For CdSe (wurtzite), the mean nearest-neighbour distance depends on the biaxial strain in the (11-20) plane. We look for the setting that gives 2.633 Å, within 0.001 Å, using PBEsol in the unnamed code. The choice is restricted. Runs are possible at -1.6, -0.8, 0, +0.8 and +1.6 %, and not at values in between.

The first run, at +0.8 %, gives 2.637 Å. Here the result is too high. Since stretching a crystal usually moves its atoms apart, we can tell where to look rather than guess. The next run uses -0.8 %, and it yields 2.625 Å. A straight line through the last two runs reaches the target at about +0.27 %. The nearest available setting is 0 %, which gives 2.633 Å. We are now within the tolerance, and the search is complete.